Here the pressure is varied until the volume per atom of GeSnO4 (Cmmm) comes to 10.84 Å³, allowing 0.02 Å³ either way. Each run is a PBE calculation in VASP 6.6.1. The set of settings is fixed at 0, 2.5, 5 and 7.5 GPa, and runs outside that set are not possible.

The first run, at 0 GPa, gives 11.22 Å³. Here it helps to recall that pressure lowers the volume per atom. The value is currently too high, so the next run uses 5 GPa and gives 10.95 Å³. From a straight line through the two most recent results, the target should be at about 7.0 GPa. The run at 7.5 GPa, as close as possible to that, gives 10.83 Å³. This result is close enough to 10.84 Å³, and the search ends after three runs.

The full list of runs, in the order they were carried out, is below.

```
pressure (GPa)  volume per atom (Å³)
0                              11.22
5                              10.95
7.5                            10.83
```